PBE+D3(BJ) calculations in Quantum ESPRESSO 7.5 are used to find the pressure at which Zn3Cu3S5O (P3m1) has a lattice parameter a of 3.72 Å, to within 0.01 Å. Only the settings 0, 1, 2 and 3 GPa are open for runs.

Run 1 at 1 GPa yields 3.69 Å. The value so far is too low. Since pressure usually shortens the lattice parameters, the next setting is 0 GPa, which gives 3.71 Å. This is within the tolerance, so the search ends.